Calculations with PBEsol in GPAW 26.7.0 are used to determine the share of As replaced by Sb at which the lattice parameter c of ZnAlAsSe (R3m) equals 19.56 Å, within 0.04 Å. Calculations are available only at the following settings: 0, 33.3, 66.7 and 100 %.

Starting at 66.7 %, the calculation returns 20.04 Å. This is above the target, and a single run does not show which way to go, so a second run is made at 33.3 %. It gives 19.80 Å. The last change moved toward the target but fell short, so the next run is at 0 %, further in the same direction. It gives 19.58 Å. This is within the tolerance, and the search was stopped after three runs.